## Finding the share of Sb replaced by As that gives Al3GaSb4 (P-43m) a target mean nearest-neighbour distance

Which share of Sb replaced by As brings the mean nearest-neighbour distance of Al3GaSb4 (P-43m) to 2.63 Å, within 0.01 Å? LDA calculations in GPAW 26.7.0 give the answer. We can run at 0, 25, 50, 75 and 100 % only.

The first run, at 25 %, gives 2.53 Å.

This is below the target. With a single run the direction is unclear, so 75 % is tried next: 2.47 Å.

Wrong direction. Next is 0 %, on the other side, which gives 2.63 Å.

This is within tolerance of the target, so the search ends.